Among 9 crystals of space group R3 that contain oxygen, one with a minimum direct gap of 4.15 eV (tolerance 0.20 eV) is sought. Each candidate is calculated separately, PBEsol in FLEUR MaX-R8.1. Before the calculations, each structure was relaxed using PBE.

Known mean atomic mass of each candidate:

```
candidate,mean atomic mass (u)
NaLiNb2O6,31.17
Sc3GaO6,30.06
Lu3GaO6,69.06
Zn2GePbO6,50.66
KLiNb2O6,32.78
Cd2GeSnO6,51.22
MgCdPb2O6,64.71
LaTaPb2O6,83.03
YAl3O6,26.58
```

In earlier results for crystals of space group R3 that contain oxygen, mean atomic mass and minimum direct gap mostly move in opposite directions: a higher mean atomic mass goes with a smaller minimum direct gap. The next candidate is chosen on that basis.

The search starts at NaLiNb2O6, which gives a minimum direct gap of 3.24 eV. To bring the value up, YAl3O6 is chosen for its lower mean atomic mass (26.58 u). Result: 4.84 eV. A linear estimate puts the target at a mean atomic mass of about 28.56 u. Sc3GaO6 comes nearest with 30.06 u and yields 4.27 eV. Sc3GaO6 meets the target with 4.27 eV.